Memo: elastic constant C33 requirement and candidate selection among crystals that contain germanium

To find which of 12 crystals that contain germanium reaches an elastic constant C33 of 572.73 GPa (within 10.00 GPa), candidates were run one by one with rigid-ion Morse in LAMMPS 22 Jul 2025.

Earlier calculations give the volume per atom for every candidate, as listed below.

| candidate | volume per atom (Å³) |
|---|---|
| MgZn3GeO6 (R3m) | 11.1 |
| Zr4GeO10 (R-3m) | 10.6 |
| Mg2ZrGeO6 (R3) | 10.9 |
| Mg4SiGeSn2O12 (R3) | 10.2 |
| ZrGe2O6 (P-31m) | 10.4 |
| GeO2 (rutile) | 9.4 |
| GeO2 (R32) | 20.3 |
| Ba2GeSnO6 (P4/mmm) | 13.0 |
| BaSi3GeO9 (P-6c2) | 13.4 |
| Li8GeO6 (R-3) | 8.3 |
| Mg4SiGeO8 (I-4) | 12.0 |
| Zn4SiGeSn2O12 (R3) | 10.0 |

As earlier results for crystals that contain germanium show, a larger volume per atom usually means a lower elastic constant C33. Candidates are chosen with this in mind.

The first candidate is BaSi3GeO9, and its elastic constant C33 comes out as 259.91 GPa. Since the result falls short, GeO2 (rutile) is chosen for its smaller volume per atom of 9.4 Å³. Result: 576.81 GPa. The crystal meets the requirement, so no further candidates are checked. Total: two runs.